Searching sheets that contain antimony for a chosen ionisation energy

This search goes through 13 sheets that contain antimony to find one with an ionisation energy of 4.9 eV, within 0.1 eV. The ionisation energy is calculated with PBE+D3(BJ) in GPAW, one candidate at a time. From earlier calculations we already know the band gap of each candidate. The table lists them.

| candidate | form | band gap (eV) |
|---|---|---|
| BiSb3Te4Se2 | 2 layers | 0.404 |
| BiSbTe3 | turned 180°, Te over Sb | 0.511 |
| Sb2Te3 | parallel, Te over Sb | 0.457 |
| Sb4Te5Se | 2 layers | 0.327 |
| SbI3 | 2 layers | 2.098 |
| Sb2S2O | single layer | 0.302 |
| NaSbTeSe | single layer | 0.451 |
| SrSbSe3 | single layer | 1.367 |
| Bi2Sb4Te6Se3 | single layer | 0.762 |
| Sb2Te2O | 2 layers | 0.389 |
| BiSbTeSe2 | parallel, Se over Sb | 0.689 |
| BiSbI6 | 3 layers | 2.180 |
| Sb4Se5S | 2 layers | 0.854 |

What do earlier results for sheets that contain antimony tell us? Mostly, a larger band gap goes together with a higher ionisation energy, and we will let this guide the choice.

We begin with NaSbTeSe. Its calculated ionisation energy is 4.7 eV.

That falls short, so the next candidate is Bi2Sb4Te6Se3, with a larger band gap of 0.762 eV. Its result is 5.1 eV.

From the last two results, a linear estimate points to a band gap of roughly 0.607 eV. We try BiSbTeSe2, whose band gap of 0.689 eV is nearest, and obtain 5.3 eV.

The result for BiSbTeSe2 moved away from the target, against the rule of thumb. So band gap is not all that counts, and the search continues. Because the result is too high, we choose Sb2Te3, whose band gap of 0.457 eV is smaller. Its result is 4.7 eV.

Next, we draw a straight line through the last two results. It meets the target near a band gap of 0.534 eV, so we take BiSbTe3, the closest remaining candidate at 0.511 eV, and get 4.8 eV.

This is the crystal we were looking for, so the search is finished.